Picking out one of the crystals of two elements by its transverse speed of sound

Here we have 13 crystals of two elements, and we want the one whose transverse speed of sound is 2.630 km/s, within 0.090 km/s. We'll compute transverse speed of sound candidate by candidate with SevenNet-0 in SevenNet. Here is the mean nearest-neighbour distance of each candidate, from earlier calculations:

\begin{tabular}{lr}
\hline
candidate & mean nearest-neighbour distance (Å) \\
\hline
NaBi (P4/mmm) & 3.4209 \\
MnCo3 (P-6m2) & 2.4373 \\
Ta3Sb (Pm-3n) & 2.7294 \\
FeCo3 (Cu3Au type) & 2.5112 \\
Fe4Ni (Fmmm) & 2.4397 \\
AgMo7 (Im-3m) & 2.7494 \\
WB3 (R-3m) & 1.8804 \\
WSi2 (I4/mmm) & 2.6242 \\
SrS2 (I4/mcm) & 2.4509 \\
GeO2 (rutile) & 1.9002 \\
Nb2C (CdI2 type) & 2.2020 \\
InAs (wurtzite) & 2.6799 \\
In3Cu5 (P-6m2) & 2.5593 \\
\hline
\end{tabular}

Earlier results for crystals of two elements show that those with a larger mean nearest-neighbour distance mostly have a lower transverse speed of sound. We can use that to guide the choice.

The first candidate is Ta3Sb, which gives 2.304 km/s.

Since the result is below the target, we pick WSi2 with its smaller mean nearest-neighbour distance of 2.6242 Å. That gives 2.583 km/s.

This crystal fits, and the search ends after two runs.